## Which of the crystals of space group Pm has the wanted maximum zone-centre phonon frequency without LO shift

Which of these 12 crystals of space group Pm has a maximum zone-centre phonon frequency without LO shift of 663.03 cm⁻¹, within 20.00 cm⁻¹? We find out by calculating one candidate after another with PBEsol in the unnamed plane-wave code.

Known volumes per atom of the candidates, from earlier calculations:

```
candidate    volume per atom (Å³)
Cd4TeSe2S                   28.61
Al6Sb3As2P                  25.40
Al3Ga2InN6                  11.53
Si4GeSnN8                   11.69
AlGaPN                      14.92
Al5In3N8                    12.21
Ta3VS10                     26.41
K2TaNbO6                    12.74
SiGe5N8                     12.05
Al3Ga2InSb6                 29.80
Al2In2BiAs3                 27.54
ZrHfTi2Si4                  15.82
```

Among crystals of space group Pm, a larger volume per atom has mostly gone with a lower maximum zone-centre phonon frequency without LO shift in earlier results, so the search uses that. First candidate: Al3Ga2InSb6. Its maximum zone-centre phonon frequency without LO shift comes out at 319.11 cm⁻¹. The value falls short. A smaller volume per atom should help, so ZrHfTi2Si4, at 15.82 Å³. It gives 437.17 cm⁻¹. Below target. Next is Si4GeSnN8, with a smaller volume per atom of 11.69 Å³. Result: 1055.82 cm⁻¹. On a straight line through the last two points, the target needs a volume per atom of roughly 14.31 Å³. Nearest among those left: AlGaPN, at 14.92 Å³. It gives 664.66 cm⁻¹. This crystal meets the condition, and the search ends here.